**Searching crystals of space group Cm for a given bulk modulus**

Which of these 11 crystals of space group Cm has a bulk modulus of 206 GPa, within 5 GPa? Each candidate is calculated in turn, with PET-MAD-S 1.6 in UPET 0.3.1.

Each candidate has a known volume per atom from earlier work. The values are these:

```
candidate    volume per atom (Å³)
Cd10TeSe8S                 29.054
Hg10TeSe8S                 29.938
Zn10TeSe8S                 22.934
In4SbAsP2                  28.519
Al4Ga2Sb5As                28.209
Sc3GaP4                    24.606
Al2InB3N6                   9.043
Hf3W4Si5                   16.529
Pt6Te5S                    22.776
Ge7Pb3                     28.053
Cu5TeS4                    18.521
```

Earlier data on crystals of space group Cm help here. Those with a larger volume per atom tend to have a lower bulk modulus. So the volume per atom points to the next candidate. Start with Hg10TeSe8S. Result: 45 GPa. Too low. Next comes a crystal with a smaller volume per atom, Al2InB3N6 (9.043 Å³). Result: 204 GPa. The tolerance is met, so this is the crystal we wanted.